The question here is which biaxial strain in the (001) plane gives BeO (P4_2/mnm) a volume per atom of 7.218 Å³, within 0.020 Å³. We calculate the volume per atom with r2SCAN, using the unnamed plane-wave code. Only the settings -2, -1, 0, +1 and +2 % are open to us for calculations.

At -1 %, our first run yields 7.001 Å³. So far the result is too low. We know that stretching a crystal usually gives it more volume. This points to +1 %, which yields 7.218 Å³. This meets the target of 7.218 Å³ within the tolerance, and the search finishes after two runs.